Screening crystals of space group Cm for a target band gap

LAK calculations in VASP 6.6.1, one candidate at a time, are used to find which of 15 crystals of space group Cm reaches a band gap of 1.63 eV within 0.07 eV. The underlying crystal structures were obtained by relaxation with r2SCAN.

For guidance, the mean atomic mass of each candidate is listed:

| candidate | mean atomic mass (u) |
|---|---|
| Nb4AsP3 | 67.4 |
| AlGaIn2Sb4 | 101.7 |
| Al2GaAsP2 | 43.4 |
| Sc2AlGaN4 | 30.3 |
| TaW3Si4Ge4 | 94.6 |
| Al2InBi2As | 110.3 |
| AlGa2BSb4 | 83.0 |
| TaWMoP3 | 92.3 |
| Mg2Zn5CdO8 | 38.5 |
| ScAl2InSe6 | 68.8 |
| Al2GaIn5N8 | 50.6 |
| AlGa2BP4 | 37.6 |
| In2AsP | 83.9 |
| Ta4Nb2AsPC4 | 88.6 |
| Ga6Sb5As | 91.8 |

Guided by earlier results, in which crystals of space group Cm with a higher mean atomic mass mostly show a smaller band gap, the search proceeds accordingly.

The first candidate, AlGaIn2Sb4, gives 0.46 eV. The result falls short of the target. Next is Nb4AsP3, with a lower mean atomic mass of 67.4 u, which yields 0.00 eV. The result of Nb4AsP3 moved away from the target, against the rule of thumb, so the mean atomic mass is not all that counts. The search continues. To raise the result, the next candidate has a lower mean atomic mass: Sc2AlGaN4 at 30.3 u, yielding 1.66 eV. The search stops here: this is the crystal sought.